I wanted to find out which of 16 crystals of three elements had a density of 7.49 g/cm³, within 0.20 g/cm³. The candidates were calculated one at a time with PET-OMat-S in UPET 0.3.1. The table below gives the mean atomic mass of every candidate, which was known before the search.

```
candidate  structure  mean atomic mass (u)
Al4AsN3         P3m1                    28
InAlSb2        I-42d                    96
Al8Si3C3          Cm                    24
W2MoC3         P-6m2                    83
Y2Sc3N5         C2/m                    38
Al2Au2C3         R3m                    69
LiBiS2          Amm2                    70
CoNi4Si10       R-3m                    38
AlGa4P5          R3m                    46
MgCo6P4        P-6m2                    46
Al2CoCu         P2_1                    44
TiSnO4          Pnc2                    38
Cs2SiF6        Fm-3m                    45
VMoSi4          Cmmm                    43
Nb4AlN5         C2/m                    47
Ga8AsN7         P3m1                    46
```

Earlier results for crystals of three elements showed that those with a higher mean atomic mass mostly had a higher density, and this was used to guide the choice of candidates. First, Y2Sc3N5 was calculated, giving a density of 4.94 g/cm³. This was too low, so a crystal with a higher mean atomic mass was chosen next: Al2Au2C3, whose mean atomic mass was 69 u. It gave 8.41 g/cm³. To bring the value down, a candidate with a lower mean atomic mass was needed. The choice was AlGa4P5, at 46 u, and its result was 3.67 g/cm³. Because the result was too low, the search turned to a higher mean atomic mass. Nb4AlN5, with a mean atomic mass of 47 u, gave 7.38 g/cm³. This crystal was therefore the one sought, found after four runs.